**Target density of Mo (bcc): search over biaxial strain in the (001) plane**

At which biaxial strain in the (001) plane does the density of Mo (bcc) reach 9.918 g/cm³, within 0.020 g/cm³? Calculations with PBE in CP2K 2026.2 answer this. The available settings are limited to 0, +0.8, +1.6 and +2.4 %.

First run at 0 %: 10.022 g/cm³. So far the result is too high, and because stretching a crystal usually lowers its density, the search moves to +0.8 %: 9.911 g/cm³. The result is within the tolerance, and the search stops. By interpolation, exactly 9.918 g/cm³ corresponds to about +0.750 %.